Search over 11 crystals of space group Pm-3m that contain fluorine for a Young's modulus of 31 GPa, to within 2 GPa. Calculations: PBEsol in VASP, one crystal at a time. Previously calculated formation energy per candidate:

```
candidate  formation energy (eV/atom)
BaCd3F8                        -2.556
Ca3PbF8                        -3.549
RbNa3F4                        -2.569
Rb4IF3                         -2.157
K4IF3                          -2.167
Ba3PbF8                        -3.534
SrCd3F8                        -2.604
Cs3KF4                         -2.655
K4BrF3                         -2.344
Hg3PbF8                        -1.661
Cs4Cl3F                        -2.120
```

In earlier results for crystals of space group Pm-3m that contain fluorine, a lower Young's modulus was mostly found together with a higher formation energy. This steers the choice. The first crystal calculated is Ca3PbF8, giving 93 GPa. Since the last result is too high, tried Rb4IF3 (a higher formation energy, -2.157 eV/atom) and got 23 GPa. From a linear estimate the target should lie at a formation energy of about -2.316 eV/atom. The nearest candidate still untried is K4BrF3, at -2.344 eV/atom, which gives 32 GPa. Match found: this is the crystal that was looked for. Search closed.